A target minimum direct gap among films with (010) faces that contain nitrogen

The aim is to find, among 9 films with (010) faces that contain nitrogen, one with a minimum direct gap of 0.830 eV, within 0.050 eV. Candidates are calculated one by one with PBE in VASP 6.6.1.

Earlier calculations give the mean nearest-neighbour distance of each candidate:

| candidate | crystal structure | film | mean nearest-neighbour distance (Å) |
|---|---|---|---|
| Sc5InN6(010) | Cmmm | 20.5 Å | 2.2265 |
| ScInN2(010) | Pmmn | 6.9 Å | 2.2582 |
| Y2ScInN4(010) | Cm | 8.4 Å | 2.2002 |
| ScAlGaN3(010) | Imm2 | 4.4 Å | 2.0821 |
| In3AsPN(010) | Cm | 6.1 Å | 2.3064 |
| YScInN3(010) | Imm2 | 7.1 Å | 2.2972 |
| NaNO2(010) | Imm2 | 11.0 Å | 1.5561 |
| GaAlN2(010) | Cm | 6.3 Å | 1.8524 |
| HfGeN2O(010) | Cc | 12.5 Å | 1.8270 |

Earlier results for films with (010) faces that contain nitrogen show that those with a larger mean nearest-neighbour distance mostly have a smaller minimum direct gap. This guides the choice of candidate.

Sc5InN6(010) comes first. Its minimum direct gap is 0.350 eV.

Below the target. ScAlGaN3(010) has a smaller mean nearest-neighbour distance, 2.0821 Å, and gives 1.901 eV.

A straight line through the last two results puts the target at a mean nearest-neighbour distance of about 2.1818 Å. Y2ScInN4(010) comes nearest among those left, at 2.2002 Å, and gives 0.801 eV.

This is the crystal that was looked for, so the search ends.